## A search through crystals of space group P3m1 for a given volume per atom

Calculations with SevenNet-0 in SevenNet, one candidate at a time, are used to find which of 10 crystals of space group P3m1 has a volume per atom of 12.3 Å³, allowing 0.5 Å³.

The following table gives the known mean atomic mass for every candidate.

```
candidate    mean atomic mass (u)
HfTiNbN3                     60.2
Zn2HgSeS2                    79.1
Ti2CoNi2Si4                  42.7
CdCu3S4                      53.9
MgCdTeS                      74.1
MgCdSn2O4                    54.8
MgZn5Se3S3                   57.0
NiPtAsI                     113.9
Al4GaBN6                     22.7
MgCoO2                       28.8
```

Earlier results for crystals of space group P3m1 offer a useful guide: among them, a higher mean atomic mass mostly goes with a larger volume per atom. That pattern shapes the choice of which candidate to try.

1. The first candidate is CdCu3S4, and its volume per atom comes out at 19.4 Å³.
2. Since the value is above the target, the search moves to a crystal with a lower mean atomic mass, namely MgCoO2 (28.8 u), which gives 12.3 Å³.

That falls inside the tolerance, so this is the crystal the search set out to find.